Our task is to find the biaxial strain in the (001) plane for which the minimum direct gap of AlN (rock salt) comes to 6.672 eV, allowing a deviation of 0.010 eV. The calculations are done with r2SCAN in VASP. Only a fixed set of settings is available for the runs, namely -0.5, 0, +0.5 and +1 %.

Our first calculation is at 0 %. The result is 6.622 eV. The value is too low so far. Since one result says nothing about the direction, we try a second setting, -0.5 %, and obtain 6.672 eV. That is close enough to the target of 6.672 eV, and no further runs were needed. In total the search took two runs.